Which of 12 crystals of space group P4/mbm has a mean nearest-neighbour distance of 2.117 Å, within 0.030 Å? Candidates are calculated one at a time, using MACE-MPA-0 in MACE. The table below gives the known mean atomic mass of each candidate.

| candidate | mean atomic mass (u) |
|---|---|
| LiRh2Si2 | 54 |
| La2CdRh2 | 119 |
| AgNbO3 | 50 |
| Sr2Pb3 | 159 |
| Ga3Ge2 | 71 |
| Hf2AlNi2 | 100 |
| Nd2MgCu2 | 88 |
| Zr2InNi2 | 83 |
| GaInTeSe | 98 |
| SrRuO3 | 47 |
| LiY2Si2 | 48 |
| Sc2Ni2Sn | 65 |

Earlier results for crystals of space group P4/mbm show a trend. Those with a higher mean atomic mass mostly have a larger mean nearest-neighbour distance. This guides the choice. The first candidate is Sc2Ni2Sn. Its mean nearest-neighbour distance comes out at 2.641 Å. The result is too high. Next is LiY2Si2, with a lower mean atomic mass (48 u). It gives 2.697 Å. Against expectation, LiY2Si2 moved the result away from the target. The mean atomic mass does not explain everything. Because the value is too high, the search turns to SrRuO3, which has a lower mean atomic mass (47 u). The calculation gives 2.122 Å. This crystal meets the target of 2.117 Å. The search stops.